Here we have 9 crystals that contain hafnium, and we look for one with a formation energy of -0.773 eV/atom, within 0.090 eV/atom. The formation energy is calculated for one candidate at a time with PBEsol in Quantum ESPRESSO.

Each candidate's mean nearest-neighbour distance is known from earlier calculations, as shown in this table:

| candidate | structure | mean nearest-neighbour distance (Å) |
|---|---|---|
| MgHf3N4 | Pm-3m | 2.2312 |
| Hf2GaRh | Pmmm | 2.8299 |
| BaHfAl2O6 | Imm2 | 1.9892 |
| HfCoNiSi2 | Cccm | 2.3456 |
| Hf2Nb2CrN5 | I4/mmm | 2.1133 |
| Hf7TiC5 | Cm | 2.2085 |
| HfTi3NbN5 | Imm2 | 2.1288 |
| HfSi3O8 | C222 | 1.8055 |
| HfTa3 | Cmmm | 2.8186 |

Earlier results tell us something useful about crystals that contain hafnium: when the mean nearest-neighbour distance is larger, the formation energy is mostly higher as well. This guides which candidate we pick.

For HfTa3, the first one we try, the formation energy is 0.091 eV/atom. That is too high, so next we try a crystal with a smaller mean nearest-neighbour distance: HfCoNiSi2, whose mean nearest-neighbour distance is 2.3456 Å. It gives -0.812 eV/atom. That is the crystal we wanted. The search ends here.